Adjustment of strain along [001] under uniaxial stress to set the mean nearest-neighbour distance of Ba2HfTaO6 (P4/mmm)

Sought: the strain along [001] under uniaxial stress that gives Ba2HfTaO6 (P4/mmm) a mean nearest-neighbour distance of 2.2108 Å ± 0.0010 Å. Method: PBE. Program: CP2K 2026.2. Calculations are available only at -3.6, -2.4, -1.2 and 0 %.

An initial calculation at 0 % gives 2.2353 Å.

It is known that stretching a crystal usually moves its atoms apart. As the value so far is too high, the search continued with -2.4 %. The result was 2.2204 Å.

By a linear estimate from the two latest runs, the target lies at about -3.9 %. The run is made at -3.6 %, the nearest possible setting, and gives 2.2106 Å.

This satisfies the tolerance for the target value 2.2108 Å, and the search ends after three runs.

Complete list of runs, in order of execution:

```
strain (%)  mean nearest-neighbour distance (Å)
0                                        2.2353
-2.4                                     2.2204
-3.6                                     2.2106
```